Crystals that contain aluminium: selecting by minimum direct gap

Target: a minimum direct gap of 1.7 eV, within 0.1 eV. Candidates: 10 crystals that contain aluminium. Method: revPBE in FLEUR MaX-R8.1, one calculation at a time. Before these calculations, the structures were relaxed with PBE. Candidates and their known mean atomic mass:

```
candidate           mean atomic mass (u)
Sc5Al3N8 (Pm)                         26
ScAlO3 (I4/mcm)                       24
Sc5AlN6 (C2/m)                        28
AlIn2SbP2 (I-4m2)                     73
AlGaBN3 (P3m1)                        25
GaAlP2 (Pmn2_1)                       40
GaAlSb2 (Pmn2_1)                      85
Al2CdSe4 (spinel)                     69
TaAlSn2O6 (P4/mmm)                    54
AlGa4N5 (I-4m2)                       38
```

Earlier data on crystals that contain aluminium help here. Those with a higher mean atomic mass tend to have a smaller minimum direct gap. So the mean atomic mass points to the next candidate. The search begins with GaAlSb2, whose minimum direct gap is 0.5 eV. The value falls short. The choice moves to a lower mean atomic mass: Al2CdSe4, at 69 u. It gives 1.4 eV. The result is below the target. So the next pick is GaAlP2, with a lower mean atomic mass of 40 u. It gives 1.7 eV. This crystal matches the target 1.7 eV. The search stops after three runs.